**Dependence of the strain normal to the plane of K4I2O (I4/mmm) on the biaxial strain in the (100) plane**

For K4I2O (I4/mmm), the biaxial strain in the (100) plane is varied until the calculated strain normal to the plane equals 0.55 % within 0.10 %. All runs use PBE in SIESTA. Calculations are available only at the settings -2, -1, +1 and +2 %.

At +1 %, the first calculation yields -0.50 %.

The value so far is too low. Since a crystal that is stretched in a plane usually gets thinner across it, the next run used -1 %, which gave 0.54 %. This meets the target of 0.55 % within the tolerance, and the search concludes after two runs.